Calculations with the unnamed plane-wave code at the r2SCAN level were used to find the thickness of a film with (100) faces for which the mean nearest-neighbour distance of CuAsS (Pnma) lies within 0.001 Å of 2.231 Å. Only a fixed set of settings could be run, namely 5.6, 11.3, 16.9 and 22.5 Å.

The first run, at 16.9 Å, gave 2.255 Å. The result lay above the target, and with only one run the direction was unclear. A run at 5.6 Å gave 2.231 Å. The result meets the target of 2.231 Å within the tolerance, which ended the search after two runs.